### Screening crystals of three elements for a given extinction coefficient at 589 nm

Among 9 crystals of three elements, which one comes to an extinction coefficient at 589 nm of 5.747, within 0.020? To find out, r2SCAN calculations are run in VASP, one crystal at a time. The table below collects the band gap for every candidate, as found in earlier calculations.

| candidate | structure | band gap (eV) |
|---|---|---|
| Mg5CdO6 | P-6m2 | 2.2 |
| InAgSe2 | I-42d | 0.4 |
| LaYO3 | cubic perovskite | 2.5 |
| AlCuS2 | Pmn2_1 | 0.6 |
| AgAuSn8 | C222 | 0.0 |
| Al2AsN | Cm | 1.9 |
| MgGeP2 | I-42d | 1.7 |
| AlCuTe2 | R3m | 0.0 |
| Ba2CuO3 | Immm | 0.0 |

Among crystals of three elements, a larger band gap has mostly gone with a lower extinction coefficient at 589 nm in earlier results. The search uses this to pick candidates.

For InAgSe2, the first candidate, the result is 0.543. That is below the target, so the next candidate has a smaller band gap: AgAuSn8, at 0.0 eV. It gives 5.750. The result is within the tolerance. This is the crystal we were searching for.